Finding a target change in volume per atom among point defects in crystals that contain chlorine

Question: which of 11 point defects in crystals that contain chlorine has a change in volume per atom of -1.56 %, within 0.10 %? The change in volume per atom is calculated with PBE+D3(BJ) in the unnamed plane-wave code, one candidate at a time.

We start from known values. Earlier calculations give the following distance to the site's neighbours for the candidates:

| candidate | crystal structure | defect | mean distance to neighbours (Å) |
|---|---|---|---|
| Sb4P3Cl3 | Pm | 16.7% S | 2.539 |
| TiCl3 | R-3 | 25% Cd | 2.604 |
| Zr2TiSnN4Cl4 | Fmm2 | Ta-doped, cell of 36 atoms | 2.025 |
| Al2PBrCl2 | P2/m | Ti-doped, cell of 24 atoms | 2.416 |
| CaCl2 | R-3m | Se-doped, cell of 48 atoms | 3.025 |
| CuHClF | R3m | Co-doped, −1% biaxial strain in the (0001) plane, cell of 32 atoms | 2.339 |
| Ir2Br3Cl3 | Pm | Se-doped, cell of 32 atoms | 2.385 |
| VBrCl | Cm | S-doped, cell of 36 atoms | 2.328 |
| ScCl3 | R-3 | S-doped, +1.5% biaxial strain in the (0001) plane, cell of 32 atoms | 2.555 |
| Ti2BrN2Cl | Pmm2 | Te-doped, cell of 24 atoms | 2.776 |
| SbI3Cl8 | P-1 | O-doped, cell of 36 atoms | 1.847 |

Earlier data on point defects in crystals that contain chlorine help here. Those with a larger distance to the site's neighbours tend to have a larger change in volume per atom. So the distance to the site's neighbours points to the next candidate.

1. The search begins with Se-doped CaCl2, whose change in volume per atom is -0.40 %.
2. The last result is too high. So a crystal with a smaller distance to the site's neighbours is next: Te-doped Ti2BrN2Cl, with 2.776 Å. It gives 1.68 %.
3. The result for Te-doped Ti2BrN2Cl moved away from the target. This goes against the rule of thumb. So the distance to the site's neighbours is not all that counts. The search goes on. Since the result is too high, the next candidate has a smaller distance to the site's neighbours. This is S-doped VBrCl, with 2.328 Å. Its result: -1.16 %.
4. The result is above the target. So the next pick is Ta-doped Zr2TiSnN4Cl4, with a smaller distance to the site's neighbours of 2.025 Å. It gives -0.26 %.
5. For Ta-doped Zr2TiSnN4Cl4 the value went the wrong way. The rule of thumb failed here. The distance to the site's neighbours is not the only factor. The search continues. Since the result is too high, the next candidate has a smaller distance to the site's neighbours. This is O-doped SbI3Cl8, with 1.847 Å. Its result: -1.47 %.

The tolerance is met, so this is the crystal we wanted.